## Screening crystals that contain nickel for a prescribed longitudinal speed of sound

Calculations with MACE-MPA-0 in MACE are used to search 11 crystals that contain nickel for one with a longitudinal speed of sound of 4.561 km/s, within 0.090 km/s. Only one candidate is calculated at a time. For each candidate, the volume per atom has been calculated previously. These values are collected in the table.

| candidate | structure | volume per atom (Å³) |
|---|---|---|
| YNi3 | Cu3Au type | 14.51 |
| NiAg9 | P-6m2 | 17.38 |
| Ni3Cu2Sn2 | C2/m | 16.24 |
| TiAlNiAg | P4mm | 14.87 |
| VCoNiSi6 | I4mm | 13.87 |
| NiPdPt2Si2 | P-4m2 | 14.92 |
| FeCo2Ni | P4/mmm | 11.26 |
| NiAg2Sn | Pm | 17.33 |
| Zr3Al3NiCu2 | P-62m | 16.43 |
| Co5NiPd | Cm | 11.69 |
| MnFe2Ni5Pd4 | Pmm2 | 13.00 |

Among crystals that contain nickel, a larger volume per atom has mostly been found to go with a lower longitudinal speed of sound. The choice of candidates is guided accordingly.

The search is begun with FeCo2Ni, for which 5.716 km/s is obtained.

This is too high, so a crystal with a larger volume per atom is taken next: MnFe2Ni5Pd4, whose volume per atom is 13.00 Å³. It gives 5.467 km/s.

The value lies above the target. A candidate with a larger volume per atom is therefore needed, and YNi3, with 14.51 Å³, is calculated, giving 5.199 km/s.

Since the result exceeds the target, the next candidate should have a larger volume per atom. Ni3Cu2Sn2 is chosen (16.24 Å³), and 3.713 km/s is obtained.

From a linear estimate based on the last two results, the target should be met at a volume per atom near 15.25 Å³. The closest candidate left is NiPdPt2Si2, with 14.92 Å³, for which 4.579 km/s is obtained.

The search is concluded here, as this crystal gives the required value.